Among 12 crystals that contain silicon, we seek one with a bulk modulus of 62.74 GPa to within 6.00 GPa, calculating the bulk modulus with SevenNet-0 in SevenNet 0.13.0 for one candidate at a time. Earlier calculations provide the volume per atom for every candidate, as summarised in the following table.

<table>
<tr><th>candidate</th><th>structure</th><th>volume per atom (Å³)</th></tr>
<tr><td>SiGeSn2O8</td><td>Cmmm</td><td>10.686</td></tr>
<tr><td>Hf4Ni4SiPb3</td><td>P-43m</td><td>18.968</td></tr>
<tr><td>Co2NiPtSi4</td><td>Pm</td><td>12.716</td></tr>
<tr><td>Mg4SiSnO8</td><td>F-43m</td><td>10.716</td></tr>
<tr><td>Zn3Ni4Si3</td><td>Pm</td><td>12.907</td></tr>
<tr><td>SiO2</td><td>P3_221</td><td>13.370</td></tr>
<tr><td>MgCdSi2As4</td><td>I-4</td><td>24.575</td></tr>
<tr><td>CoNi3Si2</td><td>Pmc2_1</td><td>10.897</td></tr>
<tr><td>Cu4SiSnO8</td><td>C2/m</td><td>10.896</td></tr>
<tr><td>ZrSi2GeO8</td><td>Pm</td><td>9.656</td></tr>
<tr><td>HfTaSi2Ge2</td><td>C2</td><td>16.235</td></tr>
<tr><td>Cd4SiGeO8</td><td>I-4</td><td>14.750</td></tr>
</table>

Previous results for crystals that contain silicon reveal an inverse correlation: those with a larger volume per atom mostly exhibit a lower bulk modulus. This informs the order of evaluation.

1. We begin with Zn3Ni4Si3, for which the bulk modulus is 136.55 GPa.
2. As this exceeds the target, a crystal with a larger volume per atom is chosen next: Hf4Ni4SiPb3, with 18.968 Å³, which gives 138.71 GPa.
3. Hf4Ni4SiPb3 does not follow the expected trend, as its result lies further from the target. Evidently the volume per atom is not decisive on its own, and further candidates are calculated. With the value too high, a larger volume per atom is sought, and MgCdSi2As4 (24.575 Å³) is selected. It returns 59.33 GPa.

The target is reproduced within the tolerance, and this crystal is accordingly selected.